Among 9 crystals that contain lanthanum, we searched for one with a density of states near the Fermi level of 0.52 states/eV per atom, within 0.02 states/eV per atom, calculating the density of states near the Fermi level with PBE in Quantum ESPRESSO for one candidate at a time. For each candidate, the mean nearest-neighbour distance had been obtained in earlier calculations. These values are shown below.

```
candidate  structure  mean nearest-neighbour distance (Å)
BaLaSn2O6        R32                                 2.24
LaV2AgO6      P4/mmm                                 2.06
LaHg2         P6/mmm                                 3.11
LaMg3          Fm-3m                                 3.25
La2ZnRh       P4/mmm                                 3.16
LaZn2InAs     P4/nmm                                 2.77
LaRuSi3         I4mm                                 2.53
LaCo5         P6/mmm                                 2.53
La3GaBr3       Pm-3m                                 3.07
```

Previous results on crystals that contain lanthanum showed the mean nearest-neighbour distance and the density of states near the Fermi level mostly rising together, those with a larger mean nearest-neighbour distance having a higher density of states near the Fermi level. This guided the search. The search started with La3GaBr3 and obtained 0.30 states/eV per atom. To raise the result, we selected LaMg3, whose mean nearest-neighbour distance of 3.25 Å was larger, and obtained 0.52 states/eV per atom. The search among crystals ended here, as this candidate matched the target within the tolerance.